Crystals of two elements: locating a crystal with a chosen density

We look among 14 crystals of two elements for one with a density of 5.222 g/cm³, within 0.400 g/cm³. The density is calculated for one candidate at a time, with optB88-vdW in CP2K.

Below, each candidate appears with its known mean atomic mass.

```
candidate    structure  mean atomic mass (u)
TaZn2      cubic Laves                 103.9
InSe               R3m                  96.9
Si3Ge2            Imm2                  45.9
ScN           P6_3/mmc                  29.5
AlAu            P4/nmm                 112.0
ReTe2         P6_3/mmc                 147.1
MgPd         CsCl type                  65.4
PdP2              Pa-3                  56.1
VP           NiAs type                  41.0
ZrC          NiAs type                  51.6
AuPt2           I4/mmm                 195.7
HfTe2        CdI2 type                 144.6
Si3C              P2/m                  24.1
AlP        zinc blende                  29.0
```

This trend holds for crystals of two elements in earlier results: a higher mean atomic mass mostly means a higher density. It guides the next choice.

For AuPt2, the first candidate, the density is 19.664 g/cm³. This is too high, so a crystal with a lower mean atomic mass is next: AlP, with 29.0 u. It gives 2.310 g/cm³. The last two results suggest, by a linear estimate, a mean atomic mass of about 57.0 u. PdP2 is closest among those left, at 56.1 u. It yields 5.718 g/cm³. Linear estimate: a mean atomic mass of about 52.2 u. Nearest remaining candidate: ZrC, at 51.6 u. Result: 6.497 g/cm³. The value for ZrC moved away from the target. Thus mean atomic mass is not the only factor. We go on. Since the value is too high, we try VP. Its mean atomic mass of 41.0 u is lower. The result is 5.002 g/cm³. The result for VP is 5.002 g/cm³, within the tolerance. The search needed five runs.